Calculations with PBEsol in VASP 6.6.1 determine at which share of P replaced by As the density of TaP (I4_1md) reaches 11.41 g/cm³, to within 0.05 g/cm³. The accessible settings are limited to 0, 25, 50, 75 and 100 %.

The first run, at 75 %, gives 12.20 g/cm³.

One run cannot show the direction for a value above the target. A run at 50 % is added and gives 11.94 g/cm³.

The last step went the right way but not far enough. The next run, further on at 25 %, gives 11.67 g/cm³.

By a linear estimate the target lies at about 1 %. The run at 0 %, the nearest setting, gives 11.38 g/cm³.

This matches the target within the tolerance. The search ends here, after four runs.

Each run mentioned above appears in the table below, earliest first.

| share replaced (%) | density (g/cm³) |
|---|---|
| 75 | 12.20 |
| 50 | 11.94 |
| 25 | 11.67 |
| 0 | 11.38 |